Which of 12 films that contain zinc has an ionisation energy of 3.7 eV, within 0.2 eV? The ionisation energy is calculated for one candidate at a time with r2SCAN in VASP 6.6.1. As a starting point, the table below gives the band gap of each candidate, taken from earlier calculations.

```json
[
  {"candidate": "Ta2ZnO6(001)", "crystal structure": "P4_2/mnm", "film": "13.7 Å", "band gap (eV)": 3.07},
  {"candidate": "LaZnSbO(100)", "crystal structure": "P4/nmm", "film": "6.3 Å", "band gap (eV)": 0.35},
  {"candidate": "ZnHgTeSe(11-20)", "crystal structure": "R3m", "film": "6.5 Å", "band gap (eV)": 1.29},
  {"candidate": "ZnSe(10-10)", "crystal structure": "P6_3mc", "film": "10.4 Å", "band gap (eV)": 1.93},
  {"candidate": "ZnCdSe2(11-20)", "crystal structure": "R3m", "film": "6.2 Å", "band gap (eV)": 2.08},
  {"candidate": "ZnSiP2(110)", "crystal structure": "I-42d", "film": "3.8 Å", "band gap (eV)": 1.73},
  {"candidate": "Zn2BeTeS2(010)", "crystal structure": "Imm2", "film": "3.9 Å", "band gap (eV)": 2.38},
  {"candidate": "ZnSnO3(0001)", "crystal structure": "R-3", "film": "14.0 Å", "band gap (eV)": 2.50},
  {"candidate": "V2Zn2O7(110)", "crystal structure": "C2/m", "film": "15.1 Å", "band gap (eV)": 2.53},
  {"candidate": "ZnHgS2(10-10)", "crystal structure": "P6_3mc", "film": "6.8 Å", "band gap (eV)": 1.30},
  {"candidate": "ZnS(001)", "crystal structure": "P4_2/mnm", "film": "7.6 Å", "band gap (eV)": 3.14},
  {"candidate": "SrZnAsF(100)", "crystal structure": "P4/nmm", "film": "6.1 Å", "band gap (eV)": 0.82}
]
```

Earlier results for films that contain zinc show a tendency for the ionisation energy to be higher when the band gap is larger. This is used to guide the selection.

The first candidate is ZnS(001), with an ionisation energy of 6.4 eV. The result lies above the target. Moving to a smaller band gap, we calculate ZnSiP2(110) (band gap 1.73 eV) and find 6.1 eV. The value exceeds the target, so we turn to a smaller band gap and calculate LaZnSbO(100) (0.35 eV), which yields 2.9 eV. The last two results define a straight line that reaches the target at a band gap of about 0.70 eV. The nearest candidate still available is SrZnAsF(100), with 0.82 eV, and its result is 3.6 eV. This crystal matches the target of 3.7 eV within the tolerance and is the one that was looked for.